Which biaxial strain in the (001) plane brings the volume per atom of AlGa5As6 (Cm) to 23.309 Å³ within 0.050 Å³? MACE-MPA-0+D3(BJ) runs in MACE decide it. Only -1.5, -0.75, 0, +0.75 and +1.5 % are available as settings.

Run 1, at 0 %, gives 22.835 Å³. Value too low. Because stretching a crystal usually gives it more volume, the search moves to +0.75 %. Result: 23.073 Å³. By a linear estimate the target lies at about +1.49 %. Next run at +1.5 %, the nearest setting: 23.314 Å³. This lies within tolerance. No further runs are needed.